# Finding the pressure at which Ti3Sn (P6_3/mmc) reaches a target mean nearest-neighbour distance

Here the pressure is varied until the mean nearest-neighbour distance of Ti3Sn (P6_3/mmc) comes to 2.807 Å, allowing 0.004 Å either way. Each run is a PBEsol calculation in VASP. Only the following settings can be run: 0, 3, 6, 9 and 12 GPa.

Starting at 9 GPa, the calculation gives 2.821 Å. The value so far is too high. Since pressure usually brings the atoms closer together, the next setting to try is 12 GPa, which gives 2.804 Å. That counts as a match for the target, and the search is finished after two runs.